# Selecting from single layers by effective electron mass

Which of the 12 single layers has an effective electron mass of 0.390 mₑ, within 0.040 mₑ? We calculate the effective electron mass of one candidate after another with LDA in PySCF. All structures had been relaxed with PBE+D3(BJ) before the properties were calculated with a different method. The following table gives the minimum direct gap of every candidate, as found in earlier calculations.

| candidate | minimum direct gap (eV) |
|---|---|
| BiTeCl | 1.8 |
| GaInSe3 | 0.3 |
| Sb2TeSeS | 1.0 |
| AuI | 2.0 |
| HfS3 | 1.1 |
| SnS2 | 1.7 |
| BiSbTe3 | 1.0 |
| ZrAsBr | 1.7 |
| Bi2S3 | 1.4 |
| As2Se3 | 0.9 |
| AuAsP2Se7 | 0.7 |
| MoS2 | 1.8 |

For single layers, earlier results indicate that the minimum direct gap and the effective electron mass mostly rise together, with a larger minimum direct gap going with a larger effective electron mass. We let this guide the search.

The search starts with GaInSe3, for which the result is 0.140 mₑ. The result is too low, so we pick AuAsP2Se7, which has a larger minimum direct gap of 0.7 eV. Its calculation gives 0.243 mₑ. A straight line through the last two results puts the target at a minimum direct gap of about 1.3 eV. Of the candidates left, Bi2S3 comes nearest with 1.4 eV, and it gives 0.284 mₑ. Since the result is below the target, we turn to a crystal with a larger minimum direct gap, namely SnS2 (1.7 eV). It gives 0.358 mₑ. The search is thus finished after four runs, since this crystal is the one we set out to find.